This record asks which of 14 crystals that contain lanthanum has a band gap of 1.307 eV, to within 0.200 eV. The band gap is calculated for one candidate at a time with TPSS in VASP. All structures were relaxed with PBEsol in an earlier step, and were not relaxed again for these calculations. The candidates and their previously known mean atomic mass are listed here.

| candidate | mean atomic mass (u) |
|---|---|
| LaLuTaNbO8 (P2) | 59.64 |
| LaAl2BiO6 (I-42m) | 49.78 |
| LaPd2Si (R-3m) | 94.96 |
| LaGa2BiS6 (P4/mmm) | 67.97 |
| KLaHfNbO6 (F-43m) | 54.54 |
| La2YScBe4O10 (P1) | 33.76 |
| LaYGa2S6 (P4/mmm) | 55.96 |
| LaY (WC type) | 113.91 |
| LaCu5 (P6/mmm) | 76.11 |
| LaYAl2O6 (I-42m) | 37.78 |
| La2CoO4 (Cmce) | 57.25 |
| LaP3O8 (Cm) | 29.99 |
| LaSb3O8 (Cm) | 52.68 |
| LaLuAl2O6 (I-42m) | 46.38 |

Earlier results for crystals that contain lanthanum show that those with a higher mean atomic mass mostly have a smaller band gap, and this guided the choice of candidates.

Starting with La2CoO4, the calculated band gap is 0.000 eV.

To bring the value up, a candidate with a lower mean atomic mass is needed. LaYAl2O6, whose mean atomic mass is 37.78 u, gives 3.724 eV.

Taking the last two results as points on a straight line places the target at a mean atomic mass near 50.42 u. With 49.78 u, LaAl2BiO6 is the nearest remaining candidate. It gives 2.636 eV.

Too high. Moving to a higher mean atomic mass, the search takes LaYGa2S6, at 55.96 u, which returns 0.000 eV.

On a linear estimate the target corresponds to a mean atomic mass of about 52.90 u. Among those left, LaSb3O8 lies closest with 52.68 u. Its result is 1.589 eV.

With the result too high, the next choice is KLaHfNbO6, which has a higher mean atomic mass (54.54 u). The calculation gives 0.000 eV.

The search was closed at this point. Its rule, together with the values found so far, narrows the mean atomic mass of the crystal sought to between 52.68 u and 54.54 u. None of the candidates still untried lies within that range, and the closest result remains LaSb3O8's, at 1.589 eV.